Screening crystals of space group Amm2 for a target maximum atomic spin moment

The task is to find, among 9 crystals of space group Amm2, a crystal whose maximum atomic spin moment is 3.49 μB within 0.10 μB. Each candidate is calculated in turn with PBEsol, using Quantum ESPRESSO 7.5. We begin with the mean nearest-neighbour distance of each candidate, known from previous calculations and set out below.

```
candidate   mean nearest-neighbour distance (Å)
MnFeCo3Pd3                                 2.53
Fe2Co2NiPt                                 2.50
MnNi                                       2.46
Fe3CoCuPd                                  2.49
Hf2VRu3Si3                                 2.50
VMnB2                                      1.98
VPbH8                                      1.08
VWO5                                       1.87
MnFeNi3Pd3                                 2.55
```

Previous results for crystals of space group Amm2 suggest that a larger mean nearest-neighbour distance generally accompanies a larger maximum atomic spin moment. The choice of candidate is guided by this.

Starting with VWO5, the calculation gives 0.55 μB. Since the value is too low, we choose MnFeNi3Pd3, with a larger mean nearest-neighbour distance of 2.55 Å, and obtain 3.51 μB. This crystal is therefore the one we wanted, found after two runs.